### Pressure as a handle on the change in volume per atom of CaVO3 (cubic perovskite)

For CaVO3 (cubic perovskite), we want the pressure that gives a change in volume per atom of −3.9 % within 0.2 %. Calculations with CHGNet 0.3.0 in the chgnet package settle this. Keep in mind that runs can be done only at 3, 6, 9 and 12 GPa.

The search begins with a run at 3 GPa, which gives −1.6 %. An extreme setting was used first, and the result was too high. The remaining candidates all lie on one side of it. Next is 9 GPa, with a result of −4.0 %. This is within the tolerance, so the search ends here. If we interpolate between the runs, −3.9 % itself corresponds to about 8.75 GPa.